For Zn2SeS (Cm), the biaxial strain in the (100) plane is varied until the calculated mean nearest-neighbour distance equals 2.397 Å within 0.001 Å. All runs use MACE-MPA-0 in MACE 0.3.16. Calculations are available only at the following settings: -1, -0.5, 0, +0.5 and +1 %.

An initial run is made at 0 % and gives 2.392 Å. The value so far is too low. Since stretching a crystal usually moves its atoms apart, the next run uses +1 %, which gives 2.402 Å. Drawing a straight line through the two most recent results gives an estimate of about +0.50 %. At +0.5 %, the nearest setting available, the value is 2.397 Å. This satisfies the tolerance, and the search is concluded.

For reference, the complete set of runs is tabulated below in the sequence in which they were carried out.

| strain (%) | mean nearest-neighbour distance (Å) |
|---|---|
| 0 | 2.392 |
| 1 | 2.402 |
| 0.5 | 2.397 |